# Adjusting strain along [010] under uniaxial stress to reach a specified band gap in Mg4TeS3 (Pm)

Which strain along [010] under uniaxial stress gives Mg4TeS3 (Pm) a band gap of 2.36 eV, to within 0.01 eV? This is determined by calculations with RPBE in VASP 6.6.1. Structure relaxation was done separately, with r2SCAN, before these calculations. The choice of setting is restricted to 0, +0.75, +1.5 and +2.25 %.

The first run, at 0 %, gives 2.25 eV.

The value from the first run, taken at a range limit, is under the target. The search continues on the one open side with +0.75 %, which gives 2.31 eV.

A linear estimate from the last two runs puts the target near +1.37 %. The next run is at +1.5 %, the closest setting available, and gives 2.36 eV.

This matches the target within tolerance. Three runs in total.